# Candidates among crystals that contain aluminium with a prescribed formation energy

Among 10 crystals that contain aluminium, one with a formation energy of -0.61 eV/atom, within 0.02 eV/atom, was searched for by calculating candidates one by one with PBEsol in VASP 6.6.1. As a starting point, the following table gives the volume per atom of each candidate from earlier calculations.

```
candidate     structure  volume per atom (Å³)
MnZn2Al2Ni3        P4mm                  11.9
Al5BO                C2                  17.8
AlTlAsP          Pmn2_1                  24.7
Ta6AlGeC4         P-6m2                  13.0
Al2Ga3As2P3        Imm2                  21.2
AlPS4               I-4                  21.9
Sc2Al3B3N8           Pm                   9.4
Al2In2As3P         Pmm2                  24.7
Al5Ga3Sb4As4         Cm                  26.4
Y2Al3Cd3          P-6m2                  23.6
```

For crystals that contain aluminium, earlier results indicate that the formation energy is mostly higher where the volume per atom is larger. This served as a guide in the search. We began with AlTlAsP, whose formation energy comes out as -0.12 eV/atom. With the value above the target, we turned to Al5BO, whose volume per atom is smaller at 17.8 Å³, giving -0.35 eV/atom. Assuming a linear relation between the last two points, the target corresponds to a volume per atom of roughly 10.0 Å³. Among the candidates left, Sc2Al3B3N8 is closest at 9.4 Å³, and it yields -1.18 eV/atom. The result falls short of the target. Moving to a larger volume per atom, we calculated Ta6AlGeC4 (13.0 Å³) and obtained -0.60 eV/atom. No other candidates were needed, because this crystal meets the target of -0.61 eV/atom within the tolerance.